# Using share of Te replaced by Se to adjust the band gap of SrTe (rock salt)

The goal is a band gap of 2.606 eV for SrTe (rock salt), with a tolerance of 0.030 eV. We vary the share of Te replaced by Se and calculate each case with rSCAN in GPAW 26.7.0. Before these calculations, each structure had been relaxed with PBEsol. Not every setting can be computed. The runs are limited to 0, 25, 50, 75 and 100 %.

At 0 %, the starting point, the value comes out as 2.036 eV. The opening run, at one extreme of the settings, fell short of the target. Because of this, only settings on one side are left. We try 25 % next and obtain 2.140 eV. Still short of the target, we push on in the same direction. At 75 % the value is 2.407 eV. The direction was right and the step too short. A run further on, at 100 %, gives 2.589 eV. The result lies within the tolerance, so no further runs are needed.